In this example, the question is which of 10 films that contain rubidium has an ionisation energy of 2.98 eV, within 0.20 eV. We calculate the ionisation energy for one candidate at a time, using PBE in Quantum ESPRESSO.

Earlier calculations give the mean nearest-neighbour distance of each candidate, listed in the table below.

```
candidate	crystal structure	film	mean nearest-neighbour distance (Å)
Rb2LiFeF6(11-20)	P-3m1	12.1 Å	2.114
RbKGeF6(11-20)	P3m1	8.8 Å	2.035
Rb3Bi(0001)	–	12 Å, Rb at the surface	3.837
RbAu(110)	CsCl type	8.9 Å	3.593
Rb2BrCl(110)	P4/mmm	14.5 Å	3.467
Cs4RbF5(010)	C2/m	4.3 Å	2.713
RbF(001)	rock salt	17.2 Å	2.838
RbNaS(111)	–	9 Å, Na at the surface	3.304
CsRb2Bi(0001)	–	12 Å, Cs at the surface	3.871
CsRbGeF6(110)	F-43m	6.4 Å	2.087
```

Earlier results for films that contain rubidium show that those with a larger mean nearest-neighbour distance mostly have a lower ionisation energy. We can use this to guide the choice. First on the list is RbNaS(111), which gives an ionisation energy of 4.14 eV. Because the result is too high, we choose RbAu(110), whose mean nearest-neighbour distance of 3.593 Å is larger. Its result is 3.73 eV. That is too high, so next is a crystal with a larger mean nearest-neighbour distance: Rb3Bi(0001), at 3.837 Å. It gives 2.19 eV. After three runs, it is time to take stock. The rule behind the search, together with the results we have, places the wanted mean nearest-neighbour distance between 3.593 Å and 3.837 Å. No candidate that is still untried lies in that range. Of everything computed, RbAu(110) came nearest, at 3.73 eV.